**Thickness of a film with (110) faces as a handle on the mean nearest-neighbour distance of AlAs (zinc blende)**

Let's find, for AlAs (zinc blende), the thickness of a film with (110) faces at which the mean nearest-neighbour distance is 2.449 Å, allowing 0.001 Å either way. The calculations are done with PBEsol+D3 in SIESTA. Before guessing, remember that the setting can only be 4.1, 10.1, 16.2 and 22.3 Å, because those are the runs we are able to do.

At 22.3 Å, the first calculation comes out at 2.454 Å.

Look at where we started: an end of the range, and the value was already too high. Only one direction is left, so we go to 10.1 Å, which gives 2.450 Å.

So we are within the tolerance of the target and can stop here.